Which of 8 sheets that contain selenium has an electron affinity of 4.634 eV, within 0.060 eV? The electron affinity is calculated with TPSS in VASP 6.6.1, one candidate at a time. Prior to these calculations, the structures were relaxed with PBE+D3(BJ). For each candidate, the band gap from previous calculations is given in the table below.

```
candidate                     form  band gap (eV)
SnSeS                     2 layers           0.95
Bi2Se3     turned 180°, Se over Bi           0.59
WSeS                  single layer           1.70
BiSbTeSe2             single layer           0.98
SnSe2                     4 layers           0.63
In2SeS                    2 layers           1.34
MoSe2                 single layer           1.57
InSe                      3 layers           0.95
```

Among sheets that contain selenium, those with a larger band gap have mostly had a smaller electron affinity in earlier results, and the search uses this as a guide.

The search starts with SnSeS, which gives 5.267 eV. Too high. Moving to a larger band gap, the next candidate is In2SeS (1.34 eV), with a result of 4.465 eV. This is below the target, so the next candidate has a smaller band gap: BiSbTeSe2, with a band gap of 0.98 eV. It gives 4.664 eV. The result agrees with the target of 4.634 eV within the tolerance. The search ends with this crystal.